Control of mean nearest-neighbour distance in Al3AsP2 (Pmm2) by shear strain between [001] and [100]

We determine, with PBE calculations in VASP, the shear strain between [001] and [100] that brings the mean nearest-neighbour distance of Al3AsP2 (Pmm2) to 2.3917 Å within 0.0005 Å. The available settings are limited to 0, +1.2, +2.4 and +3.6 %.

The search begins at 0 %, with a result of 2.4013 Å. The value from the first run, at the end of the range, is too high. The search therefore continues on the one remaining side with +1.2 %, which yields 2.3983 Å. A straight line through the two latest runs meets the target at roughly +3.8 %. The next run is therefore at +3.6 %, the nearest available setting, giving 2.3919 Å. The target value 2.3917 Å is reached within the tolerance, which ends the search.